Our question is simple to state: what thickness of a film with (010) faces brings the work function of TiW (Cmmm) to 4.581 eV, to within 0.002 eV? Calculations with PBE in Quantum ESPRESSO will tell us. Runs are available at 6.8, 9.1, 11.4 and 13.7 Å and at no other settings.

A first calculation at 6.8 Å yields 4.668 eV.

The value from the first run, made at the end of the range, is too high. The remaining settings all lie on one side, so 11.4 Å comes next. It yields 4.585 eV.

That was a step the right way but too small. Going on to 13.7 Å gives 4.580 eV.

This is within the tolerance of the target, so the search ends here after three runs.